Search for the share of P replaced by As that gives Fe3NiP2 (Pmn2_1) the wanted mean nearest-neighbour distance

For Fe3NiP2 (Pmn2_1), the share of P replaced by As was sought at which the calculated mean nearest-neighbour distance equals 2.2141 Å within 0.0050 Å. All runs used MACE-MPA-0 in MACE 0.3.16. Runs are restricted to 0, 25, 50 and 75 %.

Starting at 50 %, the calculation yields 2.2673 Å. Because the value is too high and one point alone gives no direction, the next run is placed at 0 %. It yields 2.2041 Å. The target lies between the results at 0 % and 50 %, so the next run is at 25 %, between the two, and gives 2.2297 Å. No available setting meets the target. Between the neighbouring settings 0 % and 25 % the results bracket 2.2141 Å, but both lie outside the tolerance. Linear interpolation gives about 10 % for the target, and the closest result is that of 0 %, at 2.2041 Å.

In the table that follows, each run mentioned above appears in the order in which it was performed.

```
share replaced (%)  mean nearest-neighbour distance (Å)
50                                               2.2673
0                                                2.2041
25                                               2.2297
```